We seek the pressure for which the calculated band gap of GaB5P2N4 (Cm) equals 0.767 eV within 0.003 eV. All runs use PBE+D3(BJ) in Quantum ESPRESSO 7.5. For this question, the available settings are 0, 0.5, 1 and 2 GPa only.

Starting at 0 GPa, the calculation gives 0.776 eV. An extreme setting was used first, and the value it produced is above the target. Because no setting lies further out, the search proceeds inward to 0.5 GPa, which gives 0.761 eV. Thus no setting qualifies. The target of 0.767 eV is bracketed by 0 GPa and 0.5 GPa, adjacent in the list of settings, and both fall outside the tolerance. Closest: 0.5 GPa, with 0.761 eV. Linear interpolation between the two results: about 0.30 GPa.